# Biaxial strain in the (11-20) plane as a handle on the mean nearest-neighbour distance of InBSbN (P3m1)

We look for the biaxial strain in the (11-20) plane at which InBSbN (P3m1) has a mean nearest-neighbour distance of 1.8979 Å, within 0.0006 Å, using PBEsol in the unnamed code. Runs are possible only at the following settings: -0.75, 0, +0.75 and +1.5 %.

Our first run is at 0 %. It yields 1.8915 Å. Because stretching a crystal usually moves its atoms apart, a value that is too low calls for +1.5 % next. This run gives 1.8978 Å. That is within the tolerance, which ends the search after two runs.